Crystals that contain nitrogen selected by minimum direct gap

Which of 12 crystals that contain nitrogen has a minimum direct gap of 0.835 eV, to within 0.100 eV? The minimum direct gap is obtained candidate by candidate from PBE+D4 calculations in VASP 6.6.1. The volume per atom of every candidate is known from earlier calculations and is given in the following table.

<table>
<tr><th>candidate</th><th>structure</th><th>volume per atom (Å³)</th></tr>
<tr><td>GaInN2</td><td>P-4m2</td><td>13.426</td></tr>
<tr><td>AlIn2N3</td><td>Cmc2_1</td><td>13.693</td></tr>
<tr><td>GaAl3N4</td><td>P-4m2</td><td>10.654</td></tr>
<tr><td>GaAlN2</td><td>Pmc2_1</td><td>10.885</td></tr>
<tr><td>Cu6Br3N</td><td>Fm-3m</td><td>16.858</td></tr>
<tr><td>Ba2ZnN2</td><td>I4/mmm</td><td>22.209</td></tr>
<tr><td>Al5InN6</td><td>P-3m1</td><td>8.937</td></tr>
<tr><td>Ba2BeN2</td><td>I4/mmm</td><td>20.106</td></tr>
<tr><td>AlGa2N3</td><td>P3m1</td><td>11.072</td></tr>
<tr><td>Li3N</td><td>P6_3/mmc</td><td>8.468</td></tr>
<tr><td>Sr2HN</td><td>R-3m</td><td>19.488</td></tr>
<tr><td>Ga3InN4</td><td>P3m1</td><td>12.428</td></tr>
</table>

Earlier results for crystals that contain nitrogen show that those with a larger volume per atom mostly have a smaller minimum direct gap. This trend guides the choice of candidates.

1. For the first candidate, Al5InN6, the calculation gives 3.290 eV.
2. Since the result is too high, Sr2HN is chosen next for its larger volume per atom (19.488 Å³). Its calculation yields 1.790 eV.
3. The value lies above the target. The search therefore moves to Ba2ZnN2, with a larger volume per atom of 22.209 Å³, and obtains 0.519 eV.
4. Joining the two latest results by a straight line gives a volume per atom of roughly 21.532 Å³ for the target. Among those left, Ba2BeN2 (20.106 Å³) is nearest, and its result is 0.849 eV.

This crystal thus meets the target of 0.835 eV within the tolerance and ends the search after four runs.